Search for the biaxial strain in the (001) plane at which SrTiO3 (I4/mcm) reaches a set maximum zone-centre phonon frequency without LO shift

I want to find the biaxial strain in the (001) plane at which SrTiO3 (I4/mcm) has a maximum zone-centre phonon frequency without LO shift of 808 cm⁻¹, within 1 cm⁻¹. For this, I run PET-OMat-S calculations in UPET. The protocol allows runs at -1.5, -0.75, 0, +0.75 and +1.5 % and at no other settings.

I start at 0 %. The result is 791 cm⁻¹.

Too low so far. Since a single point does not tell me the direction, I run at -1.5 % as well and obtain 807 cm⁻¹.

This is close enough to 808 cm⁻¹, so no further run is needed.